At which biaxial strain in the (0001) plane does GaIn5N6 (P3m1) reach a density of 6.53 g/cm³, within 0.03 g/cm³? Runs with PET-OMat-S in UPET answer this. We can compute at -3, -1.5, 0, +1.5 and +3 %, and at no setting in between.

The starting run, at −1.5 %, yields 6.68 g/cm³. Current result: too high. Because stretching a crystal usually lowers its density, 0 % is the setting to try next. The run gives 6.55 g/cm³. Close enough to the target of 6.53 g/cm³. Search finished.